# Biaxial strain in the (001) plane required for a target volume per atom in CdHgO2 (P4/mmm)

To find at which biaxial strain in the (001) plane the volume per atom of CdHgO2 (P4/mmm) comes to 14.637 Å³, within 0.010 Å³, we ran calculations with PBE in VASP 6.6.1. The available settings are limited to 0, +0.8, +1.6 and +2.4 %, and no runs are possible between or beyond them.

The search begins at 0 %. The result is 14.375 Å³. So far the result is too low. It is known that stretching a crystal usually gives it more volume, and this points to +1.6 % as the next setting. That run gives 14.539 Å³. A straight line through the last two runs reaches the target at about +2.56 %. The nearest available setting is +2.4 %, which gives 14.635 Å³. That result is close enough to 14.637 Å³, and the search stops.